## Searching among crystals of space group P-4m2 for a chosen maximum zone-centre phonon frequency without LO shift

Which of 10 crystals of space group P-4m2 reaches a maximum zone-centre phonon frequency without LO shift of 632.4 cm⁻¹, within 20.0 cm⁻¹? We compute candidates one by one using PET-MAD-S 1.6 in UPET.

Below, the table gives each candidate with its mean nearest-neighbour distance from earlier calculations.

```
candidate,mean nearest-neighbour distance (Å)
GaAlP2,2.37
ReW7,2.59
Zn6Te5S,2.58
ZnPbSe2,2.61
La3Sc3In2C2,2.60
LuSbN2F2,2.10
GaInN2,2.02
Cu2PF,2.17
GaAlAs2,2.46
InBAsP,2.26
```

Within crystals of space group P-4m2, earlier results show that a larger mean nearest-neighbour distance mostly means a lower maximum zone-centre phonon frequency without LO shift. The search relies on this rule for these crystals only.

First candidate: GaAlAs2. Its maximum zone-centre phonon frequency without LO shift comes out at 366.7 cm⁻¹.

Too low. We pick LuSbN2F2 with a smaller mean nearest-neighbour distance of 2.10 Å and obtain 604.8 cm⁻¹.

We fit a straight line to the last two results and find a mean nearest-neighbour distance of about 2.06 Å. Among the rest, GaInN2 (2.02 Å) is nearest. It gives 627.0 cm⁻¹.

That settles it. This crystal is the one sought, found after three runs.